# Which share of B replaced by C gives CoNiB2 (Amm2) the lattice parameter b I want

To find the share of B replaced by C at which the lattice parameter b of CoNiB2 (Amm2) comes to 2.935 Å, give or take 0.006 Å, I did a series of PBEsol runs in VASP 6.6.1. I have 0, 8.33, 12.5 and 25 % to choose from when setting up runs, and nothing in between.

I began with 12.5 % and got 2.947 Å. Since the result is too high and I could not yet tell which way to move, I tried 0 %: 2.869 Å.

The runs at 0 % and 12.5 % bracket the target. At 8.33 %, which lies between them, the result is 2.918 Å. Result of the search: no setting fits. 2.935 Å falls between the results for the neighbouring settings 8.33 % and 12.5 %, outside the tolerance of both. Closest is 12.5 % (2.947 Å). A straight line through the two results crosses the target at about 10.8 %.